## Tuning the Fermi velocity of ZrHfN2 (P4/mmm) by biaxial strain in the (001) plane

The question here concerns ZrHfN2 (P4/mmm): for what biaxial strain in the (001) plane is its Fermi velocity equal to 10.28 ×10⁵ m/s, within 0.01 ×10⁵ m/s? I address it with PBEsol, as implemented in VASP 6.6.1. Calculations are available only at the following settings: -3, -2, -1 and 0 %.

At −1 %, the starting point, the result is 10.22 ×10⁵ m/s. That is too low, but from one point alone I cannot tell which direction raises it. I therefore tried −3 % and obtained 10.30 ×10⁵ m/s. Since the target is bracketed by the runs at −3 % and −1 %, the next run was at −2 %, between the two. The result is 10.28 ×10⁵ m/s. This lies within the tolerance of the target, so I end the search here, after three runs.

Every run mentioned above is listed in the next table, in the sequence in which I carried them out.

| strain (%) | mean Fermi velocity (×10⁵ m/s) |
|---|---|
| −1 | 10.22 |
| −3 | 10.30 |
| −2 | 10.28 |